In this exercise, the minimum direct gap of 12 crystals of space group R3m is calculated one at a time with PBEsol in Quantum ESPRESSO 7.5 until one comes within 0.08 eV of 2.17 eV.

Known from earlier calculations, the volume per atom of each candidate is given in the following table.

```
candidate,volume per atom (Å³)
AlGa4Sb5,28.6
Zn4CdTe5,29.2
Cd5Te4S,32.3
LiAlSe2,22.7
NaCSN,19.6
ZrC,16.0
MgHgTe2,34.0
ScGa2InN4,10.6
Ge2SiN4,9.4
B5Sb2P3,14.0
NaAsTeSe,25.2
Al7AsP6,20.8
```

In earlier results for crystals of space group R3m, crystals with a larger volume per atom mostly show a smaller minimum direct gap. That is the rule used here to select candidates. As a first candidate, Cd5Te4S gives 0.25 eV. Since the result is too low, we pick a crystal with a smaller volume per atom, namely NaCSN (19.6 Å³), and get 4.22 eV. Taking a straight line through the last two points, the target falls at a volume per atom of about 26.2 Å³. Nearest among the rest is NaAsTeSe at 25.2 Å³, giving 1.21 eV. Drawing a straight line through the last two results gives a volume per atom of about 23.4 Å³. The closest remaining candidate is LiAlSe2, at 22.7 Å³, which gives 0.75 eV. Contrary to the rule of thumb, the result for LiAlSe2 lies further from the target, which shows that volume per atom is not all that matters. We carry on. Since the result is too low, we pick a crystal with a smaller volume per atom, namely Al7AsP6 (20.8 Å³), and get 2.15 eV. That is within the tolerance, so this crystal is the answer, found after five runs.